**Selecting one of the crystals that contain mercury by its transverse speed of sound**

This memo covers a search through 10 crystals that contain mercury for a transverse speed of sound of 1.218 km/s, with a tolerance of 0.010 km/s. I run SevenNet-l3i5 calculations in SevenNet 0.13.0 on one candidate at a time.

Earlier calculations give the mean nearest-neighbour distance for each candidate, as follows.

```
candidate,mean nearest-neighbour distance (Å)
Hg4Te2SeS (P4/mmm),2.89
GaCuHg2S4 (Ama2),2.39
Ta5NbHgSn (Pmm2),2.72
HgGeO3 (R32),2.02
ZnHgTeSe (R3m),2.59
GaHgSbSe (R3m),2.60
ZnHgS2 (Cm),2.44
MgZnHg2Se4 (C2),2.60
MgZn4HgO6 (Cm),2.01
Zn3HgTe3S (Pmm2),2.56
```

Earlier results for crystals that contain mercury show that those with a larger mean nearest-neighbour distance mostly have a lower transverse speed of sound. This relation guides the choice among the candidates.

First run: GaHgSbSe, giving 1.540 km/s.

That is too high, so the next candidate should have a larger mean nearest-neighbour distance. I chose Hg4Te2SeS, whose mean nearest-neighbour distance is 2.89 Å. It gives 1.222 km/s.

That is within tolerance of the target, so this is the crystal the search was for.